## Share of Ge replaced by Sn needed for a target bulk modulus in Ge (diamond)

The question is which share of Ge replaced by Sn brings the bulk modulus of Ge (diamond) to 44.0 GPa, within 0.9 GPa. It is answered with PBEsol in VASP 6.6.1. The data set covers 0, 37.5, 50, 87.5 and 100 % and no other settings.

First run: at 0 %, 68.1 GPa. At the end setting of the first run, the value was too high. So the search can only move one way. 50 % comes next, with a result of 52.6 GPa. A linear estimate from the last two runs gives about 78 %. We run at the nearest setting, 87.5 %, and get 44.1 GPa. This is within the tolerance. The search ends here.

The runs are listed here in the order they were made.

```
share replaced (%)  bulk modulus (GPa)
0                                 68.1
50                                52.6
87.5                              44.1
```